Looking among films that contain indium for a set surface energy

Which of 9 films that contain indium has a surface energy of 0.93 J/m², to within 0.05 J/m²? The surface energy is calculated with PET-OMat-S in UPET, one candidate at a time.

The mean nearest-neighbour distance of every candidate is already known from earlier calculations. The values are these.

| candidate | crystal structure | film | mean nearest-neighbour distance (Å) |
|---|---|---|---|
| InCuAgPd(11-20) | P3m1 | 6.1 Å | 2.6074 |
| Ta4InTe4Se4(001) | F-43m | 11.2 Å | 2.6309 |
| InCuAuSb(11-20) | P3m1 | 4.3 Å | 2.6487 |
| ScGaInN3(11-20) | P3m1 | 9.5 Å | 2.0384 |
| In3Sb2As(100) | I-4m2 | 9.2 Å | 2.7694 |
| Y2AlInN4(11-20) | P3m1 | 7.2 Å | 2.0431 |
| Sc4AlInN6(010) | C2/m | 4.7 Å | 2.1290 |
| InCo2Sb(100) | P2_1 | 14.8 Å | 2.5354 |
| In2O3(0001) | R-3c | 7.4 Å | 2.0895 |

Among films that contain indium, a larger mean nearest-neighbour distance has mostly gone with a lower surface energy in earlier results. The search uses this as a guide, within films that contain indium. For In3Sb2As(100), the first candidate, the surface energy is 0.37 J/m². Below the target, so the search moves to a smaller mean nearest-neighbour distance. InCo2Sb(100), with 2.5354 Å, gives 0.95 J/m². This is the crystal that was looked for, so the search ends here.